To find which of 11 crystals of two elements reaches a density of 2.2 g/cm³ within 0.3 g/cm³, calculations with PBEsol in VASP 6.6.1 are made candidate by candidate. The following table gives the known mean atomic mass of each candidate.

| candidate | mean atomic mass (u) |
|---|---|
| Zr3Hg (Pm-3n) | 118.57 |
| Co9Cu5 (P3m1) | 60.58 |
| K2S (Pnma) | 36.75 |
| Ir3Ru (Cu3Au type) | 169.43 |
| NbGe3 (I4/mmm) | 77.70 |
| Nb3Pd4 (I4/mmm) | 100.63 |
| Ta2O5 (Pmm2) | 63.13 |
| CuSn3 (C2/m) | 104.92 |
| Ni2Rh (CdI2 type) | 73.43 |
| BiCl3 (ReO3 type) | 78.83 |
| Al2Co (Fddd) | 37.63 |

Among crystals of two elements, a higher mean atomic mass has mostly gone with a higher density in earlier results, and this guides the search.

To begin with, Co9Cu5 is calculated and yields 9.4 g/cm³. With the result above the target, K2S is chosen for its lower mean atomic mass of 36.75 u. It gives 2.0 g/cm³. The crystal thus meets the target within the tolerance, and the search ended.